# Locating a wanted electron affinity among films with (100) faces

One candidate at a time, calculations with r2SCAN in the unnamed plane-wave code determine the electron affinity until one of 11 films with (100) faces gives 4.943 eV within 0.100 eV. Earlier calculations give the band gap of each candidate, as the following table lists.

```
candidate	crystal structure	film	band gap (eV)
HfSi4C5(100)	I-4	7.1 Å	0.2
SiGe2Sn(100)	Pmn2_1	6.2 Å, H-capped	1.6
Si5C(100)	I-4m2	5.4 Å, H-capped	0.5
Hf2N2O(100)	C2/m	4.4 Å	1.9
Ba2SrS3(100)	–	11 Å, Ba at the surface	2.1
Ba6Sr5Ca4S15(100)	–	11 Å, Ca at the surface	2.0
Ag3PSe4(100)	Pmn2_1	3.9 Å	1.5
LaTaSiGeO8(100)	I-4m2	3.5 Å	2.4
LaClO(100)	P4/nmm	4.1 Å	5.2
Ag2S(100)	P4_32_12	4.5 Å	0.8
Sr2TiSnO6(100)	I4/m	11.3 Å	3.2
```

Among films with (100) faces, a larger band gap mostly goes with a smaller electron affinity, according to earlier results. The search uses this to choose candidates. LaClO(100) comes first and gives 2.035 eV. The value is too low, so Hf2N2O(100), with a smaller band gap of 1.9 eV, comes next and gives 3.095 eV. The result falls short of the target. The search moves to a smaller band gap and takes HfSi4C5(100) (0.2 eV), which gives 5.088 eV. By a linear estimate, the target corresponds to a band gap of about 0.3 eV. Of the candidates left, Si5C(100) with 0.5 eV comes closest and returns 3.755 eV. The search ends without a match. The results so far and the rule that guides the search place the wanted crystal at a band gap between 0.2 eV and 0.5 eV, but no untried candidate falls in that range. The closest result belongs to HfSi4C5(100), at 5.088 eV.